Using r2SCAN in VASP, we will calculate the degree of spin polarisation near the Fermi level of 12 crystals that contain ruthenium one by one until we find one at 19 %, allowing a deviation of 3 %. One detail to keep in mind is that the crystal structures were relaxed with PBEsol before these calculations were made.

We already know the mean atomic mass of all candidates. It is listed below.

```json
[
  {"candidate": "ScFe2RuO6 (R3)", "mean atomic mass (u)": 35.4},
  {"candidate": "Sr2RuBiO6 (P4/mmm)", "mean atomic mass (u)": 58.1},
  {"candidate": "Co3Ru (P6_3/mmc)", "mean atomic mass (u)": 69.5},
  {"candidate": "Al2Ru5 (R-3m)", "mean atomic mass (u)": 79.9},
  {"candidate": "Mn3Ru3Sn2 (P4mm)", "mean atomic mass (u)": 88.2},
  {"candidate": "Mn6PtRuN2 (P4/mmm)", "mean atomic mass (u)": 65.4},
  {"candidate": "CoNiRu2 (P3m1)", "mean atomic mass (u)": 79.9},
  {"candidate": "La2AlRuO6 (P4/mmm)", "mean atomic mass (u)": 50.2},
  {"candidate": "Ti3Ru5 (Im-3m)", "mean atomic mass (u)": 81.1},
  {"candidate": "Co2Ni2Pt3Ru (P4mm)", "mean atomic mass (u)": 115.2},
  {"candidate": "HfRuPb2O6 (Fm-3m)", "mean atomic mass (u)": 79.0},
  {"candidate": "CaZrRu2O6 (R32)", "mean atomic mass (u)": 42.9}
]
```

What do earlier results for crystals that contain ruthenium tell us? Mostly, a higher mean atomic mass goes together with a lower degree of spin polarisation near the Fermi level, and we will let this guide the choice.

To start, we calculate La2AlRuO6 and obtain 87 %.

Because the result is too high, we choose Mn3Ru3Sn2, whose mean atomic mass of 88.2 u is higher. Its result is 14 %.

From the last two results, a linear estimate points to a mean atomic mass of roughly 85.6 u. We try Ti3Ru5, whose mean atomic mass of 81.1 u is nearest, and obtain 17 %.

At 17 %, Ti3Ru5 meets the target, and the search is complete after three runs.